Among 9 films with (110) faces that contain palladium, one with a density of states near the Fermi level of 2.36 states/eV per atom (tolerance 0.05 states/eV per atom) is sought. The density of states near the Fermi level is calculated candidate by candidate using PBE in GPAW.

The candidates and their mean nearest-neighbour distance, taken from earlier calculations, are shown below.

```
candidate,crystal structure,film,mean nearest-neighbour distance (Å)
NiPdSiGe(110),Pmm2,7.1 Å,2.39
LiAgPdGe(110),–,"9 Å, Pd at the surface",2.62
ScZnAlPd(110),F-43m,11.3 Å,2.68
Pd(110),fcc,9.7 Å,2.73
LiGa2Pd(110),Heusler,6.6 Å,2.65
PdIr(110),P4/mmm,5.8 Å,2.68
MnAlNiPd(110),P4mm,8.3 Å,2.49
Ti2Pd(110),I4/mmm,8.8 Å,2.69
MnZnPd2(110),Pmmm,4.5 Å,2.62
```

In earlier results for films with (110) faces that contain palladium, those with a larger mean nearest-neighbour distance have mostly had a higher density of states near the Fermi level. This trend, which holds for films with (110) faces that contain palladium, is used to guide the choice.

First, Ti2Pd(110) is calculated: 1.40 states/eV per atom. As the result is too low, the search moves to a larger mean nearest-neighbour distance, choosing Pd(110) (2.73 Å). This gives 2.35 states/eV per atom. This is the crystal being sought, so the search ends here.